This section determines the share of Ta replaced by Mo at which TaC (rock salt) has a volume per atom of 10.619 Å³, within 0.040 Å³, using LDA in VASP. Runs are restricted to 0, 25, 50, 75 and 100 %, and no intermediate settings can be computed.

The search begins at 0 %, which gives 10.833 Å³. Because the opening run already used the outermost setting and came out too high, the search could move in one direction only. The next run used 50 %, with the result 10.447 Å³.

From a linear estimate through the last two runs, the target lies at about 28 %. The closest setting, 25 %, gives 10.639 Å³. With this, the search is complete after three runs.